Crystals that contain tungsten: screening for a given formation energy

The question is which of 12 crystals that contain tungsten has a formation energy of -0.318 eV/atom, within 0.040 eV/atom. I calculated candidates one at a time using rev-vdW-DF2 in VASP 6.6.1.

For each candidate, the volume per atom from earlier calculations is as follows.

```json
[
  {"candidate": "W2Sn2Te5Se3", "structure": "P3m1", "volume per atom (Å³)": 26.525},
  {"candidate": "W3Se2S4", "structure": "Cm", "volume per atom (Å³)": 18.863},
  {"candidate": "Nb2W2Te5Se3", "structure": "P3m1", "volume per atom (Å³)": 24.247},
  {"candidate": "HgWSeO6", "structure": "P-42_1m", "volume per atom (Å³)": 13.832},
  {"candidate": "WMoTe4", "structure": "Cm", "volume per atom (Å³)": 25.585},
  {"candidate": "TaWTe3S", "structure": "P3m1", "volume per atom (Å³)": 24.027},
  {"candidate": "VWS4", "structure": "Pmmn", "volume per atom (Å³)": 17.480},
  {"candidate": "WMoTeSe3", "structure": "C2/m", "volume per atom (Å³)": 21.786},
  {"candidate": "WSnTe4", "structure": "P3m1", "volume per atom (Å³)": 28.508},
  {"candidate": "HfWTe4", "structure": "P3m1", "volume per atom (Å³)": 27.591},
  {"candidate": "ZrWN2", "structure": "P-6", "volume per atom (Å³)": 11.733},
  {"candidate": "WSeS", "structure": "Imm2", "volume per atom (Å³)": 19.323}
]
```

Among crystals that contain tungsten, a larger volume per atom has mostly gone with a higher formation energy in earlier results, so I let that guide which candidate to try.

I started with VWS4, which gives -0.995 eV/atom. Below the target, so I went to a larger volume per atom. WMoTe4 (25.585 Å³) gives -0.151 eV/atom. A straight line through the last two results puts the target at a volume per atom of about 23.981 Å³. The nearest candidate left is TaWTe3S (24.027 Å³), and it gives -0.319 eV/atom. That matches the target of -0.318 eV/atom within the tolerance, so this crystal is the one, found after three runs.